### Finding the biaxial strain in the (0001) plane that gives TaMoSe4 (P-6m2) the wanted mean nearest-neighbour distance

I want to find the biaxial strain in the (0001) plane at which TaMoSe4 (P-6m2) has a mean nearest-neighbour distance of 2.5523 Å, to within 0.0010 Å. The runs use PBE+D3(BJ) in GPAW. The calculations can be set up at -2.25, -1.5, -0.75 and 0 %, and at no other settings.

I start at −1.5 %, which gives 2.5506 Å. The value so far is too low. Since stretching a crystal usually moves its atoms apart, the next run moves to 0 %, which gives 2.5605 Å. Between −1.5 % and 0 % the value passes the target, so −0.75 % is next. It gives 2.5554 Å. Between −1.5 % and −0.75 % the result passes the target of 2.5523 Å, but neither of these two neighbouring settings lands within the tolerance. The nearest result is 2.5506 Å, from −1.5 %. A straight-line estimate puts the target at about −1.23 %.